### Locating the biaxial strain in the (0001) plane that yields a desired mean nearest-neighbour distance for AlInP2 (P3m1)

The aim is a mean nearest-neighbour distance of 2.4118 Å (tolerance 0.0020 Å) for AlInP2 (P3m1), to be reached by varying the biaxial strain in the (0001) plane. Calculations use GFN1-xTB in tblite. Runs can be carried out only at -4.5, -3, -1.5 and 0 %, with no intermediate settings.

We start at -4.5 % and obtain 2.3961 Å.

The value obtained so far is too low. It is known that stretching a crystal usually moves its atoms apart, so the search moves to -1.5 % and obtains 2.4248 Å.

A linear estimate from the last two points places the target near -2.9 %. We run the closest setting, -3 %, and obtain 2.4125 Å.

The search is complete after three runs, since this value matches the target within the tolerance.